**Finding the shear strain between [100] and [001] that gives Al2Rh (P4/mmm) a target minimum optical phonon frequency**

For Al2Rh (P4/mmm), the shear strain between [100] and [001] is varied until the minimum optical phonon frequency reaches 168.4 cm⁻¹ within 1.0 cm⁻¹. All runs use PBE in VASP 6.6.1. The workflow accepts 0, +2.25, +4.5 and +6.75 % as settings and no others.

A first calculation at 0 % gives 179.3 cm⁻¹.

With the first run at an end of the range and its value too high, only one direction is left to explore. The workflow continues with +2.25 %: 175.7 cm⁻¹.

The last two runs define a straight line that meets the target at about +6.8 %. The nearest possible setting, +6.75 %, yields 156.9 cm⁻¹.

The linear estimate from the last two runs is about +4.0 %. The run at +4.5 %, the closest available setting, gives 167.9 cm⁻¹.

With this result inside the tolerance, the workflow finishes after four runs.